How the biaxial strain in the (0001) plane must be set to reach the wanted volume per atom in Sc4Al3N7 (R-3m)

Task: determine the biaxial strain in the (0001) plane for which the volume per atom of Sc4Al3N7 (R-3m) equals 9.87 Å³ to within 0.03 Å³, using PBEsol calculations in VASP. Restrict the search to -2, -1, 0, +1 and +2 %, since these are the only settings at which runs can be carried out.

The first run, at 0 %, gives 9.97 Å³. The current result is too high. Given that stretching a crystal usually gives it more volume, -2 % is the sensible next choice, and it yields 9.64 Å³. A straight line through the last two runs reaches the target at about -0.6 %. The nearest available setting is -1 %, which gives 9.80 Å³. Neither -1 % nor 0 % gives a result within the tolerance, although the target of 9.87 Å³ lies between them and no setting exists in between. The closest result is that of -1 %, namely 9.80 Å³. A straight line through the two results meets the target at about -0.6 %.